The biaxial strain in the (001) plane at which the static permittivity of SiGeSn2O8 (P2/m) reaches 13.11, within 0.05, is determined from calculations with PBEsol in VASP. The set of settings for which runs are possible is limited to -3, -2, -1 and 0 %.

The search is started at 0 %, which yields 13.65. With the first run placed at the extreme setting and its value too high, all remaining candidates lay on one side. Of these, -2 % was calculated next and yielded 12.81. A linear estimate from the last two runs places the target at about -1.3 %. The calculation is therefore performed at -1 %, the closest available setting, and yields 13.14. This is within the tolerance of the target, 13.11, and the search was ended after three runs.